Matching a required phonon-limited resistivity at 300 K among crystals that contain selenium

One at a time, candidates from 11 crystals that contain selenium are calculated with r2SCAN in the unnamed code until one shows a phonon-limited resistivity at 300 K of 41.9 μΩ cm, within 1.0 μΩ cm. Previous calculations provide the Fermi velocity for all candidates.

| candidate | mean Fermi velocity (×10⁵ m/s) |
|---|---|
| Sc2SeS (R-3m) | 4.1 |
| Sc2PSe (R-3m) | 5.6 |
| Sc2GeSe (R-3m) | 5.6 |
| PdTeSe (P3m1) | 5.8 |
| ScSe (NiAs type) | 4.1 |
| PtTeSe (P3m1) | 4.5 |
| YSe (rock salt) | 8.6 |
| PdSe (NiAs type) | 5.1 |
| LaSe (rock salt) | 6.8 |
| Sc2TeSe (R-3m) | 3.3 |
| NiTeSe (P3m1) | 5.2 |

Among crystals that contain selenium, a higher Fermi velocity has mostly gone together with a lower phonon-limited resistivity at 300 K in earlier results, and the choice of candidates follows this trend.

For PtTeSe, the first candidate, the calculated phonon-limited resistivity at 300 K is 49.9 μΩ cm. Too high a result calls for a higher Fermi velocity. The choice falls on NiTeSe, whose Fermi velocity is 5.2 ×10⁵ m/s, and it gives 23.9 μΩ cm. The last two results, joined by a straight line, point to a Fermi velocity of about 4.7 ×10⁵ m/s. The next candidate is PdSe, whose Fermi velocity of 5.1 ×10⁵ m/s comes closest, and it gives 42.0 μΩ cm. The value matches 41.9 μΩ cm within the tolerance, so this is the crystal sought.